**GaAlSb2 (Cm): solving for the strain along [001] under uniaxial stress that yields a given volume per atom**

Goal of this workflow: a volume per atom of 28.191 Å³ (within 0.020 Å³) for GaAlSb2 (Cm), reached by adjusting the strain along [001] under uniaxial stress. Each run is an LDA calculation in VASP. The settings available for a run are -1.6, -0.8, 0, +0.8 and +1.6 %, and nothing in between.

Our first setting is 0 %, which gives 28.280 Å³.

So far the value is too high, and stretching a crystal usually gives it more volume. That points to -1.6 % as the next setting, and it gives 28.099 Å³.

A straight line through the last two runs reaches the target at about -0.79 %. The nearest available setting is -0.8 %, which gives 28.190 Å³.

This is within the tolerance of the target, so the search stops here.